Using VASP with SVWN5, 10 crystals of two elements are screened one at a time for a volume per atom of 29.90 Å³, within 0.70 Å³. The mean atomic mass of every candidate is already known and is listed below.

```
candidate    structure  mean atomic mass (u)
TiO2          I4_1/amd                    27
SrO          rock salt                    52
ZnS        zinc blende                    49
PbS          rock salt                   120
SnTe         rock salt                   123
KF           rock salt                    29
CdSe       zinc blende                    96
NiO          rock salt                    37
CdS        zinc blende                    72
HfO2            Pca2_1                    70
```

As earlier results for crystals of two elements show, a higher mean atomic mass usually means a larger volume per atom. Candidates are chosen with this in mind.

1. The first candidate is HfO2, and its volume per atom comes out as 10.60 Å³.
2. With the result too low, the search moves to SnTe, whose mean atomic mass is 123 u, a higher value. It yields 30.27 Å³.

Target of 29.90 Å³ met. This crystal is the one the search was after.